Target: a longitudinal speed of sound of 4.92 km/s for InP (zinc blende), with a tolerance of 0.02 km/s. We vary the pressure and calculate each case with PBEsol in Quantum ESPRESSO 7.5. Any run has to use one of 0, 2, 4 and 6 GPa. Settings in between are not available.

Starting from 4 GPa, we obtain 5.03 km/s. This is above the target, and one run is not enough to know which way to move. At 6 GPa the result is 5.12 km/s. The linear estimate from the last two runs is about 1.6 GPa. The nearest setting we can use is 2 GPa: 4.92 km/s. That is inside the tolerance. No further runs are needed.